### Finding the share of S replaced by Se that gives GeS (R3m) the wanted longitudinal speed of sound

Goal: find the share of S replaced by Se at which the longitudinal speed of sound of GeS (R3m) is 4.00 km/s, give or take 0.04 km/s. The calculations are done with rev-vdW-DF2 in CP2K 2026.2. Only a fixed set of settings is available for runs, namely 0, 25, 50 and 100 %.

At 25 %, the first calculation gives 4.17 km/s. That is too high, and from one run we cannot tell which way to go, so the second run is at 0 %. It gives 4.46 km/s. A linear estimate from the last two runs gives about 40 %. The nearest setting we can use is 50 %, and it gives 4.01 km/s. This falls inside the tolerance, so the search is finished.